### Which share of Se replaced by S brings MgSe (wurtzite) to the wanted lattice parameter a

I searched for the share of Se replaced by S at which the lattice parameter a of MgSe (wurtzite) is 4.043 Å, give or take 0.006 Å, using PBEsol in Quantum ESPRESSO 7.5. Runs are possible at 0, 33.3, 50, 83.3 and 100 % and at no setting in between.

At 83.3 %, the first result was 4.058 Å. Since the value was too high and a single run gives no direction, I tried 50 % next and got 4.122 Å.

Wrong direction. Going to the other side, at 100 %, gave 4.026 Å. Neither of the adjacent settings 83.3 % and 100 % gets within the tolerance, although 4.043 Å lies between what they give. The best of them is 83.3 %, with 4.058 Å. By linear interpolation the target would be reached at about 91 %, which is not one of the available settings.